Runs with PBEsol in Quantum ESPRESSO 7.5 are used to find the pressure at which LiHfTiBiO6 (F-43m) reaches a band gap of 1.36 eV. A deviation of up to 0.01 eV is accepted. Calculations can be done for 0, 3, 6, 9 and 12 GPa and for no other setting.

We start at 0 GPa. The result is 1.31 eV. The first run sat at the edge of the available settings. Its value came out too low. All remaining candidates lie on one side, and 6 GPa is next. It yields 1.40 eV. A straight line through the two latest points suggests 3.3 GPa. Running at 3 GPa, as close as the settings allow, gives 1.36 eV. This falls within the tolerance of the target value, 1.36 eV. The search ends after three runs.